At which share of Al replaced by Ga does AlBPN (P3m1) have a band gap of 0.8 eV, within 0.1 eV? This is determined with PBE calculations in VASP 6.6.1. Only the following settings are available for runs: 0, 33.3, 66.7 and 100 %.

The search begins at 33.3 %, with a result of 1.0 eV. This is too high, and one run does not show which direction lowers it. A second run at 0 % gives 1.3 eV. A straight line through the last two runs reaches the target near 55 %. The nearest available setting, 66.7 %, gives 0.7 eV. With this result inside the tolerance, the search ends. It took three runs.